Calculations with r2SCAN in the unnamed code are used to determine the biaxial strain in the (001) plane at which the minimum optical phonon frequency of YScSi2O7 (C2) comes to 115 cm⁻¹, within a tolerance of 1 cm⁻¹. A run is possible at each of 0, +1.2, +2.4 and +3.6 %, and these are the only settings we can use.

A first calculation at 0 % returns 125 cm⁻¹.

An extreme setting was used for the first run, and the value it produced is too high. This leaves settings on one side only, and the natural next step is +1.2 %. That run gives 120 cm⁻¹.

Drawing a straight line through the two latest results, we expect the target near +2.4 %. We therefore run at +2.4 %, the closest setting available, and obtain 115 cm⁻¹.

This lies within the tolerance of the target, so the search ends here.

To close this part, the table below summarizes every run in the sequence in which it was carried out.

```
strain (%)  min. optical phonon at Γ (cm⁻¹)
0                                       125
1.2                                     120
2.4                                     115
```